**Selection among crystals of space group P-4m2 by bulk modulus**

A crystal is sought among 9 crystals of space group P-4m2 whose bulk modulus lies within 3 GPa of 54 GPa. The candidates are calculated in turn with r2SCAN, run in VASP 6.6.1. The mean nearest-neighbour distance of each candidate is known from earlier calculations and is listed below.

```
candidate,mean nearest-neighbour distance (Å)
AlBAs2,2.22
AlGaIn2Sb4,2.72
Y2AlInN4,2.12
Al2PN,2.06
InBAs2,2.28
GaBAs2,2.22
SiGe2Pb,2.51
In2SbP,2.66
GeSnPb2,2.81
```

For crystals of space group P-4m2, earlier results suggest that a larger mean nearest-neighbour distance usually comes with a lower bulk modulus, so the choice follows that trend. The calculation for AlBAs2, the first candidate, gives a bulk modulus of 98 GPa. The result is above the target. The next candidate should have a larger mean nearest-neighbour distance, and In2SbP (mean nearest-neighbour distance 2.66 Å) gives 53 GPa. The search ends here after two runs: this crystal meets the target.